For Si3Ge3N8 (C2), the shear strain between [010] and [001] is sought at which the band gap equals 2.97 eV within 0.01 eV. All runs use LDA in VASP 6.6.1. Of all possible settings, only 0, +1.5, +3 and +4.5 % are covered by calculations.

A first calculation at 0 % returns 3.17 eV. Too high a value at the very first setting, which lies at one end of the range, leaves settings on one side only. Of these, +3 % is tried next and gives 3.06 eV.

On a straight line through the previous two results the target falls at about +5.5 %. Running at +4.5 %, the nearest setting, gives 2.97 eV. Here the result is close enough to 2.97 eV to fall within the tolerance, which ends the search.